## Finding a target longitudinal speed of sound among crystals of three elements

The aim is to find, among 9 crystals of three elements, one with a longitudinal speed of sound of 8.7 km/s, to within 0.1 km/s. Candidates are calculated one after another with rigid-ion Morse, using LAMMPS.

From previous calculations, the volumes per atom of the candidates are:

```
candidate        volume per atom (Å³)
MgZr2O5 (Cmcm)                   13.8
Ti3GeO8 (C2/m)                   10.2
ZrSiO4 (F-43m)                   24.4
MgZnO2 (P-4m2)                   11.9
SnSiO4 (C2)                      19.9
TiSiO4 (Pmc2_1)                  19.0
Sc2Si2O7 (C2/m)                  11.7
Mg4NiO5 (C2/m)                    9.5
Zr3GeO8 (R-3m)                   10.5
```

For crystals of three elements, earlier results suggest that volume per atom and longitudinal speed of sound move in opposite directions: a larger volume per atom usually means a lower longitudinal speed of sound. This is how the candidates are chosen.

We start with TiSiO4. Its longitudinal speed of sound comes out as 5.6 km/s.

The result is too low. We move to a crystal with a smaller volume per atom, Ti3GeO8 (10.2 Å³), which gives 9.5 km/s.

From the last two results, a straight line meets the target at a volume per atom of roughly 12.0 Å³. Among those left, MgZnO2 is nearest with 11.9 Å³, and its result is 6.5 km/s.

Through the last two results a straight line suggests a volume per atom near 10.7 Å³. Zr3GeO8, at 10.5 Å³, is the nearest of the remaining candidates and gives 8.7 km/s.

The result is within the tolerance. This is the crystal we were searching for.